Among 11 crystals of three elements, I want the one whose mean nearest-neighbour distance comes to 1.991 Å within 0.030 Å. The mean nearest-neighbour distance is calculated with MACE-MPA-0 in MACE, candidate by candidate. Known mean atomic mass of each candidate:

| candidate | structure | mean atomic mass (u) |
|---|---|---|
| CoNiCu2 | R-3m | 61.18 |
| Ba2HfTe4 | I4/mmm | 137.65 |
| TaNb7C8 | P2/m | 57.96 |
| TaNb4N5 | C2/m | 62.26 |
| Au3Pd3Sb2 | R-3m | 144.21 |
| Al3InN4 | P3m1 | 31.47 |
| Mg4CdSe5 | R3m | 60.45 |
| AlIn5N6 | P31m | 57.09 |
| CaTi2O5 | Pmmn | 26.98 |
| Co5Si3Ge2 | P4/mmm | 52.42 |
| ZrV2N3 | I4/mmm | 39.19 |

Among crystals of three elements, a higher mean atomic mass has mostly gone with a larger mean nearest-neighbour distance in earlier results, so I let the mean atomic mass guide my choice.

I begin with Mg4CdSe5 and get 2.607 Å. Since the value is too high, I pick CaTi2O5, whose mean atomic mass is lower at 26.98 u. Result: 1.895 Å. A straight line through the last two results puts the target at a mean atomic mass of about 31.49 u. Of the candidates left, Al3InN4 is nearest (31.47 u), and it gives 1.925 Å. That is below the target. I move to a higher mean atomic mass and take ZrV2N3 (39.19 u), which gives 2.007 Å. It matches 1.991 Å within the tolerance, so this is the crystal I wanted.